We are looking for a crystal among 12 crystals that contain antimony whose mean nearest-neighbour distance is 2.9738 Å, give or take 0.0200 Å. Each candidate is calculated separately with r2SCAN+rVV10 in VASP. The following table gives the known mean atomic mass for each candidate.

```
candidate	structure	mean atomic mass (u)
Ga2SbAs	Pmn2_1	84.03
Ga2InSbAs2	P3m1	87.64
ScGe2SbS5	P3m1	52.48
InSb2	P6/mmm	119.45
GeBi2Sb2Te7	P3m1	135.61
SbSI	Pnma	93.57
GeSb4Te6S	P-3m1	113.11
GaIn3Sb3P	Pmm2	101.30
TmSb	zinc blende	145.34
Ga2InSbP2	Imm2	73.00
InAuSb2	P3m1	138.83
InAlSb2	P-4m2	96.33
```

For crystals that contain antimony, earlier results suggest that the mean atomic mass and the mean nearest-neighbour distance rise together: a higher mean atomic mass mostly means a larger mean nearest-neighbour distance. The choice of candidate follows this rule. For GaIn3Sb3P, the first crystal we try, the result is 2.6797 Å. Since the result is too low, the next candidate should have a higher mean atomic mass. We take InAuSb2 (138.83 u) and get 2.7019 Å. The value is below the target, so we go to a higher mean atomic mass. TmSb, with 145.34 u, gives 2.9874 Å. Its value is close enough to 2.9738 Å, which makes it the crystal we wanted. The search took three runs.